We search 10 crystals that contain oxygen for a Young's modulus of 201.9 GPa. The tolerance is 6.0 GPa. Candidates are calculated one at a time with MACE-MPA-0 in MACE. Previous calculations already give one property for each candidate. That property is the volume per atom. The table shows it.

```
candidate           volume per atom (Å³)
CrInO3 (Pna2_1)                     11.1
ScIn3O6 (P-3m1)                     13.7
K2La2Sb2O (Imm2)                    30.2
La2AlGaO6 (P4/mmm)                  11.5
Ca2LiReO6 (Fm-3m)                   11.6
HfSi2PbO8 (I-4m2)                   11.6
ScAlIn2O6 (P4/mmm)                  12.0
CaHgSeO (P3m1)                      24.4
Zn4TeSeO2 (P-42m)                   18.2
NbRhIr2O8 (Imm2)                    11.4
```

For crystals that contain oxygen, volume per atom and Young's modulus tend to move in opposite directions. A larger volume per atom mostly means a lower Young's modulus. This trend steers the search.

Starting with Ca2LiReO6, we obtain 113.8 GPa. We are below the target. We pick a crystal with a smaller volume per atom. That is CrInO3, with 11.1 Å³, and it gives 205.2 GPa. The target was 201.9 GPa. This crystal meets it, so the search stops here.